To find a maximum atomic spin moment of 2.659 μB, within 0.050 μB, among 12 crystals that contain palladium, we calculate the maximum atomic spin moment of single candidates in turn, with LDA in Quantum ESPRESSO 7.5. The atomic positions and cell shapes come from an earlier relaxation with PBEsol. We start from values of density of states near the Fermi level that were already calculated for every candidate:

```
candidate	DOS within 0.2 eV of the Fermi level (states/eV per atom)
Mn2Ni4PdPt (Pmmm)	1.115
Fe4Co2NiPd (P4mm)	0.981
Fe3Pd3Pt2 (P-4m2)	0.976
Fe2PdPt (I4/mmm)	0.655
FeNi2Pd (R3m)	1.222
MnFePd6 (P4/mmm)	0.765
FeNiPd (Imm2)	0.752
Fe2PdPt (Cmmm)	0.672
Co3Pd (P4/mmm)	1.133
Fe2CoPd (P4/mmm)	0.999
FeCoPdPt (Pmmm)	0.816
Co3Pd2 (P-3m1)	2.768
```

Earlier results for crystals that contain palladium show that those with a higher density of states near the Fermi level mostly have a smaller maximum atomic spin moment. We use this to guide the choice. The search opens with Fe2PdPt (Cmmm). Its maximum atomic spin moment is 2.863 μB. The result is above the target. We therefore try FeCoPdPt, with a higher density of states near the Fermi level of 0.816 states/eV per atom, and obtain 2.974 μB. The value for FeCoPdPt lies further from the target, which the rule of thumb did not predict. So the density of states near the Fermi level is not all that matters, and we go on. Since we are above the target, we choose a crystal with a higher density of states near the Fermi level. Fe2CoPd, at 0.999 states/eV per atom, gives 2.697 μB. This crystal meets the requirement, which completes the search.